The biaxial strain in the (0001) plane at which Cr4AlGaC2 (P-6m2) reaches the wanted mean nearest-neighbour distance

In this part we want to find the biaxial strain in the (0001) plane at which the mean nearest-neighbour distance of Cr4AlGaC2 (P-6m2) reaches 2.141 Å, within 0.001 Å. To answer this we ran calculations with PBE in GPAW. Only the settings -1, -0.5, 0, +0.5 and +1 % were possible for the runs.

The run at 0 % comes out at 2.138 Å. So far the value is too low. We know that stretching a crystal usually moves its atoms apart, so the next step was +1 %, which gave 2.144 Å. Following a straight line through the two latest points, the target should be at roughly +0.50 %. At +0.5 %, the closest setting available, we get 2.141 Å. This is close enough to 2.141 Å, and we are done after three runs.

All of the runs described so far are summarised in the table below, in the order in which they were made.

| strain (%) | mean nearest-neighbour distance (Å) |
|---|---|
| 0 | 2.138 |
| 1 | 2.144 |
| 0.5 | 2.141 |